A band gap of 0.986 eV, within 0.004 eV, was sought for Mo2Te3Se (P3m1) by varying the biaxial strain in the (0001) plane. All runs were performed with G0W0@PBE in VASP. Prior to these calculations, the structures were relaxed with rev-vdW-DF2. No settings other than -1, -0.5, 0, +0.5 and +1 % can be used in the calculations.

The search was begun at 0 %, where 0.976 eV was obtained.
As the value was too low and the direction of change was not yet known, a second run was made at +1 %. It gave 0.841 eV.
The direction proved wrong, and a run on the opposite side at -1 % gave 1.020 eV.
A straight line through the last two runs reaches the target at about -0.62 %. The nearest available setting, -0.5 %, gave 0.997 eV.
The search ended without a suitable setting. The target of 0.986 eV lies between the results for the neighbouring settings -0.5 % and 0 %, but neither is within the tolerance. The closer of the two is 0 %, with 0.976 eV, and a straight line between the two results reaches the target at about -0.24 %.